The aim here is to find the strain along [1-100] under uniaxial stress at which TaSi2 (P6_422) attains a transverse strain of -0.42 %, to within 0.05 %. The answer comes from calculations with PET-OMAD-S, run in UPET. Calculations are available only at the following settings: -3, -1.5, +1.5 and +3 %.

The first run, at -3 %, gives 0.56 %.
It is well established that a crystal that is stretched in one direction usually shrinks across it. As the current result was too high, the setting -1.5 % was the sensible next choice, and it returned 0.28 %.
Direction correct, distance too short: the next run goes on to +3 % and gives -0.54 %.
With the target enclosed by the runs at -1.5 % and +3 %, the search continues at +1.5 % and obtains -0.28 %.
None of the available settings reproduces -0.42 % within the tolerance. The two adjacent settings +1.5 % and +3 % give results on either side of it. The closest is +3 %, at -0.54 %, while a straight line drawn between the two results crosses the target at approximately +2.3 %.